Using HSE06@PBE in GPAW 26.7.0, I went through 15 crystals that contain sulfur one at a time to find one with a minimum direct gap of 0.59 eV, allowing 0.10 eV. The crystal structures had been relaxed with PBE before these calculations. Here is the mean atomic mass for each candidate, which was known beforehand.

```
candidate,mean atomic mass (u)
CdS (NiAs type),72.23
KYS2 (R-3m),48.03
BaHfS3 (P6_3/mmc),82.40
Ba3WS6 (Fm-3m),78.82
WSiGeS6 (P2),52.99
Pb3Se2S (Immm),135.27
LiInS2 (R3m),46.47
SnPb2SeS2 (Cm),112.70
AlGaIn2S6 (P-6m2),51.87
Zn2SeS (R3m),60.45
SnPb2SeS2 (P3m1),112.70
RbK5S6 (Amm2),39.44
AlGaS3 (C2/m),38.58
LiHS (Pmc2_1),13.34
Al4Te2SeS (Pm),59.27
```

Earlier results for crystals that contain sulfur showed that those with a higher mean atomic mass mostly had a smaller minimum direct gap, so I used that to guide the choice. The search began with CdS, for which I got 1.41 eV. The result was above the target, so the next candidate needed a higher mean atomic mass. I chose BaHfS3 (82.40 u), which gave 1.08 eV. That was too high, so I took a crystal with a higher mean atomic mass next: SnPb2SeS2 (Cm), with a mean atomic mass of 112.70 u. It gave 0.62 eV. The result was within the tolerance, so the search among the crystals ended here after three runs.